**Pressure as a control on the density of Al6CuRu2 (C2/m)**

The aim here is to find the pressure at which Al6CuRu2 (C2/m) attains a density of 5.894 g/cm³, to within 0.020 g/cm³. The density is computed with r2SCAN in VASP 6.6.1. It should be kept in mind that the calculations were restricted to 0, 2.5, 5 and 10 GPa.

The first run, at 0 GPa, gives 5.725 g/cm³. The current value is too low, and the physics offers a clear guide here: pressure raises the density. Following this, the search turns to 2.5 GPa, where the value is 5.814 g/cm³.

A linear estimate from the last two results places the target near 4.7 GPa. We therefore run at 5 GPa, the closest available setting, and obtain 5.898 g/cm³. This meets the target of 5.894 g/cm³ within the tolerance, which concludes the search after three runs.